## Share of Ga replaced by Al needed to reach a target volume per atom in Ga2CdS4 (I-4)

The task is to find the share of Ga replaced by Al at which Ga2CdS4 (I-4) has a volume per atom of 22.763 Å³, to within 0.006 Å³. The calculations use r2SCAN in VASP. Calculations are available only at the following settings: 0, 25, 50, 75 and 100 %.

At 50 %, the starting point, the result is 22.723 Å³.

Since the result is too low and a single run gives no direction, the next calculation is at 100 %. The result is 22.692 Å³.

That moved away from the target. We therefore turn to the other side and try 25 %, obtaining 22.766 Å³.

This is close enough to 22.763 Å³ to stop, after three runs in total.

Exactly 22.763 Å³ would lie at about 26.7 %, according to an interpolation between the runs.